### Screening crystals that contain molybdenum by band gap

The goal here is to find, among 13 crystals that contain molybdenum, one with a band gap of 0.629 eV, within 0.100 eV. Candidates were calculated one after another with optB88-vdW in SIESTA 5.4.2. The crystal structures were relaxed beforehand with r2SCAN+D3(BJ), a different method from the one used for the values here. For each candidate the mean atomic mass is already known. It is listed here.

| candidate | structure | mean atomic mass (u) |
|---|---|---|
| MoSe2 | R3m | 85 |
| W2Mo2Te5Se3 | Pm | 120 |
| WMoSe3S | P3m1 | 91 |
| WMoS4 | Cm | 68 |
| ReW2MoS8 | P-6m2 | 76 |
| MoTeSe | Pm | 101 |
| ZrMo2O8 | C2/m | 37 |
| HfMo2O8 | C2/m | 45 |
| NbWMo2Se8 | Pmm2 | 92 |
| ReMo3Se2S6 | Cm | 69 |
| NbW2MoSe8 | Pmm2 | 99 |
| Mo2SeS3 | P2_1/m | 61 |
| ZrHfMo4O16 | C2/m | 41 |

For crystals that contain molybdenum, previous calculations suggest a simple rule: where the mean atomic mass is higher, the band gap is mostly smaller. The next candidate is picked accordingly.

A first calculation for NbW2MoSe8 yields a band gap of 0.000 eV. The value falls short, which points to a crystal with a lower mean atomic mass. Next is MoSe2 (85 u), giving 0.899 eV. A linear estimate from the last two results points to a mean atomic mass near 89 u. The closest remaining candidate is WMoSe3S, at 91 u, which yields 0.680 eV. That matches the target of 0.629 eV, and the search ends with this crystal.